Search among crystals of two elements for a target maximum zone-centre phonon frequency without LO shift

Using PET-OMat-S in UPET, we searched among 14 crystals of two elements for one whose maximum zone-centre phonon frequency without LO shift is 124.17 cm⁻¹, allowing a deviation of 10.00 cm⁻¹, and calculated the candidates one by one.

For each of the candidates, the volume per atom is available from previous calculations, as shown below.

```
candidate	volume per atom (Å³)
Al3W2 (I4/mmm)	15.6
GaAu3 (Cu3Au type)	17.7
CoAg3 (Cu3Au type)	16.4
HfH2 (fluorite)	8.8
PbF2 (fluorite)	18.0
FeS2 (Pa-3)	13.0
Al3Ni2 (P-3m1)	13.8
Mn5Mo3 (P4/mmm)	13.0
MgSn3 (P6_3/mmc)	26.1
ThCo2 (P6/mmm)	17.9
NaIn2 (P6/mmm)	27.0
Co3Pd (P-6m2)	12.1
NbAl5 (R-3c)	16.4
SiGe3 (C2/m)	22.9
```

For crystals of two elements, previous results indicate that the maximum zone-centre phonon frequency without LO shift tends to be lower where the volume per atom is larger, and the choice of the next candidate followed this trend. For HfH2, the first candidate, the maximum zone-centre phonon frequency without LO shift turned out to be 1213.13 cm⁻¹. The result was too high. We therefore chose a candidate with a larger volume per atom, MgSn3 with 26.1 Å³, and obtained 152.95 cm⁻¹. A linear estimate from the latest two points places the target at a volume per atom of about 26.6 Å³, and NaIn2, whose volume per atom of 27.0 Å³ is closest among those left, gave 120.87 cm⁻¹. With this result the sought crystal had been found, and no further candidates were examined.